Take SnS2 (CdI2 type). We change its biaxial strain in the (0001) plane until the density is 4.492 g/cm³, within 0.008 g/cm³. The calculations are PBE+D3(BJ), done in Quantum ESPRESSO 7.5. The catch is that runs exist for -1.6, -0.8, 0, +0.8 and +1.6 % and for nothing in between.

First try: −0.8 %. That gives 4.548 g/cm³.

Right now we are too high. From physics, stretching a crystal usually lowers its density. So the next run should use 0 %. That run gives 4.497 g/cm³. This meets the target 4.492 g/cm³ within the tolerance. No more runs are needed.